**Finding the strain along [001] under uniaxial stress at which CoNiCu2 (Imm2) reaches a wanted volume per atom**

At which strain along [001] under uniaxial stress does the volume per atom of CoNiCu2 (Imm2) reach 11.00 Å³, within 0.01 Å³? We answer this with PBEsol calculations in GPAW 26.7.0. Runs can be performed at -1.5, 0, +1.5 and +3 %, but not at any intermediate setting.

Our first run is at 0 % and gives 10.94 Å³.

The value we have is too low, and stretching a crystal usually gives it more volume. This places the next run at +3 %, which returns 11.06 Å³.

By a linear estimate the target lies near +1.5 %. The nearest setting we can use is +1.5 %, which gives 11.00 Å³.

This lies within the tolerance, which completes the search.